For ZrS2 (single layer), the strain along a shortest lattice vector under uniaxial stress is varied until the mean nearest-neighbour distance is within 0.0005 Å of 2.5243 Å. All runs use LDA in GPAW 26.7.0. The permitted settings are 0, +1, +2 and +4 %. No other values can be requested.

A first calculation at +4 % gives 2.5184 Å. +2 % is run second. The first run used an extreme setting and gave too low a value, which leaves only settings on one side. The value for +2 % is 2.5234 Å.

The value moved toward the target but did not reach it, so 0 % is tried next. It gives 2.5278 Å. The results at 0 % and +2 % enclose the target. A run at +1 %, between the two, gives 2.5257 Å. The target 2.5243 Å is bracketed but not met. The results for +1 % and +2 %, two neighbouring settings, both miss the tolerance. +2 % is the closer of the two, with 2.5234 Å. A linear fit through both results meets 2.5243 Å at about +1.6 %.